Which of the crystals of space group I-42d has the desired band gap?

One at a time, 13 crystals of space group I-42d are examined with SCAN in VASP 6.6.1 to find a crystal whose band gap comes to 3.341 eV, within 0.200 eV. The crystal structures used here had previously been relaxed with PBEsol. As a guide, the following table gives the mean atomic mass of each crystal, already known.

```
candidate  mean atomic mass (u)
GaCuSe2                    72.8
CuPN2                      30.6
In2SbAs                   106.6
GaCuS2                     49.3
ScInN2                     46.9
MgSiN2                     20.1
In2AsP                     83.9
In2AsN                     79.6
ZnBeO2                     26.6
LiPN2                      16.5
La2PbS4                    87.6
La4Sn2Pb                  142.9
InCuSe2                    84.1
```

In crystals of space group I-42d, as earlier calculations show, a higher mean atomic mass mostly coincides with a smaller band gap. The search takes this tendency as its guide. The first calculation, for La4Sn2Pb, yields 0.000 eV. The last result lies below the target, which points to a crystal with a lower mean atomic mass. GaCuSe2, at 72.8 u, produces 0.401 eV. Too low, then. Moving to a lower mean atomic mass leads to MgSiN2 (20.1 u), for which the calculation returns 4.032 eV. Linear estimation gives a mean atomic mass of about 30.1 u for the target. Among the candidates left, CuPN2 lies nearest at 30.6 u, and its result is 2.087 eV. A linear estimate from the last two results gives a mean atomic mass of about 23.8 u. ZnBeO2 is nearest among those left. Its mean atomic mass is 26.6 u, and it gives 3.324 eV. This is the crystal the search was meant to find, and it took five runs to reach it.